This search looks for the strain along [110] under uniaxial stress at which the uniaxial stress of BaNiS2 (P4/nmm) comes to -3.052 GPa, within 0.300 GPa. Each run uses PET-MAD-S 1.6 in UPET 0.3.1. Only the values -2, -1, +1 and +2 % can be sampled in the calculations.

The starting point is +1 %. It gives 1.365 GPa. The value so far is too high. We know that more stretching needs more tensile stress. The next run therefore used -1 %. It gave -1.483 GPa.

A linear estimate from the last two runs puts the target near -2.1 %. The closest setting is -2 %. It gives -3.070 GPa. This meets the target of -3.052 GPa within the tolerance. The search ends.